The task is to find the strain along [001] under uniaxial stress that brings the Fermi velocity of ZrAl (P4/mmm) to 5.290 ×10⁵ m/s, within 0.003 ×10⁵ m/s. Each run is an r2SCAN calculation in GPAW. Only the settings -1.6, -0.8, 0, +0.8 and +1.6 % are open to us.

First run: at 0 %, the result is 5.267 ×10⁵ m/s.

We are below the target. To learn the direction, a second run is needed. At -1.6 % it gives 5.212 ×10⁵ m/s.

By a linear estimate, the target lies at about +0.67 %. The nearest setting available is +0.8 %, which yields 5.289 ×10⁵ m/s.

This meets the target within the tolerance. The search took three runs.